Among 11 crystals of space group P-4m2 that contain nitrogen, the search looks for one with a lattice parameter a of 3.861 Å, within 0.050 Å. Each candidate is calculated separately with PBE in GPAW 26.7.0. The known mean atomic mass of the candidates is as follows.

```
candidate  mean atomic mass (u)
Mn3AgN                       57
B2AsN                        28
B2PN                         17
AlB3N4                       14
Mn3CuN                       48
InBN2                        38
GaAlN2                       31
B2SbN                        39
ScGaN2                       36
Y2AlInN4                     47
Mn3SnN                       60
```

The choice of candidate follows a trend from earlier results for crystals of space group P-4m2 that contain nitrogen: where the mean atomic mass is higher, the lattice parameter a is mostly larger as well.

For Y2AlInN4, the first candidate, the result is 3.737 Å. Too low. The next candidate, Mn3CuN, has a higher mean atomic mass of 48 u and gives 3.877 Å. The result is close enough to the target, and the search stops at this crystal.